# Setting the band gap of GaIn3P4 (P-4m2) by means of biaxial strain in the (001) plane

Runs with r2SCAN+D3(BJ) in VASP are used to find the biaxial strain in the (001) plane at which GaIn3P4 (P-4m2) reaches a band gap of 0.891 eV. A deviation of up to 0.008 eV is accepted. The structures used here come from an earlier relaxation with PBE. Calculations are available only at -1.6, -0.8, 0, +0.8 and +1.6 %.

The search starts at +0.8 %. The result is 0.970 eV. This value is too high. One run does not show which way to go. A second run is therefore made at -0.8 %. It gives 1.025 eV. The value moved away from the target. So the search turns to +1.6 %, on the other side. The value there is 0.887 eV. The result matches the target of 0.891 eV within the tolerance. No further run is needed.

The table below lists all runs described above, in the order in which they were made.

\begin{tabular}{lr}
\hline
strain (\%) & band gap (eV) \\
\hline
0.8 & 0.970 \\
-0.8 & 1.025 \\
1.6 & 0.887 \\
\hline
\end{tabular}